For SrSe (rock salt), the aim is to find the biaxial strain in the (001) plane at which the volume per atom becomes 30.37 Å³, within 0.08 Å³. This was done with PBEsol, using VASP. Keep in mind that we can run it at 0, +1, +2 and +3 %, and at no other setting.

I started at 0 %, which gave 29.85 Å³. The value so far is too low. Since stretching a crystal usually gives it more volume, the next setting belongs on the side that corrects this, so I tried +2 %, which gives 30.89 Å³. Going by a straight line through the last two points, the target should be reached near +1.0 %. The nearest available setting, +1 %, gave 30.37 Å³. This result is close enough to 30.37 Å³, so no further runs are needed. The search took three runs in total.